# Finding the share of S replaced by O that gives Zn2AlAgS4 (I-42m) a target lattice parameter a

A lattice parameter a of 5.35 Å, within 0.04 Å, is targeted for Zn2AlAgS4 (I-42m) by varying the share of S replaced by O. All runs were made in the unnamed code with r2SCAN+D4. It should be kept in mind that calculations are possible at 0, 25, 50, 75 and 100 % and at no other settings.

At 75 %, a value of 5.03 Å is obtained. As the result is too low and the direction is not yet clear from one point, 50 % was tried as well. This gives 5.21 Å.

A linear estimate from the last two runs puts the target at about 31 %. The closest setting available, 25 %, was used and gives 5.34 Å. The result is close enough to the target of 5.35 Å, and three runs were needed in total.